A search of zirconium-doped crystals that contain oxygen for a given change in volume per atom

The change in volume per atom is to be calculated with PET-OMat-S in UPET, one crystal at a time, until one of 9 zirconium-doped crystals that contain oxygen is found with a value of −1.25 %, within 0.20 %. For each candidate, the table lists the distance to the site's neighbours obtained in earlier calculations.

```
candidate,crystal structure,defect,mean distance to neighbours (Å)
Y2TaNbO8,C2,"Zr-doped, cell of 24 atoms",2.2555
LiTaO3,R3c,"Zr-doped, cell of 40 atoms",2.0896
MgHfTiO5,C2/m,"Zr-doped, cell of 48 atoms",2.1041
Sc3GaO6,R-3,"Zr-doped, cell of 40 atoms",2.1137
Li2TaNbO6,R-3,"Zr-doped, cell of 40 atoms",2.0909
La2O3,P-3m1,"Zr-doped, cell of 30 atoms",2.2579
MgTaNbO6,P-42_1m,"Zr-doped, cell of 36 atoms",2.0966
Na3BiO4,P2/c,"Zr-doped, cell of 32 atoms",2.1665
TiVO3,R3c,"Zr-doped, cell of 40 atoms",2.1226
```

Among zirconium-doped crystals that contain oxygen, a larger distance to the site's neighbours has mostly gone together with a smaller change in volume per atom in earlier results. The search uses this as a guide.

The first candidate is Zr-doped LiTaO3, with a change in volume per atom of 1.69 %. Since the value is too high, the next crystal should have a larger distance to the site's neighbours. The choice is Zr-doped Na3BiO4, at 2.1665 Å, and it yields −0.97 %. The value is too high. We move to a larger distance to the site's neighbours and take Zr-doped Y2TaNbO8 (2.2555 Å), which gives −2.81 %. The search is concluded at this step. Given the rule that guided it and the values obtained, the distance to the site's neighbours sought lies between 2.1665 Å and 2.2555 Å. Among the candidates that have not been tried, there is none in this range. For comparison, the closest result was that of Zr-doped Na3BiO4, at −0.97 %, after three runs in total.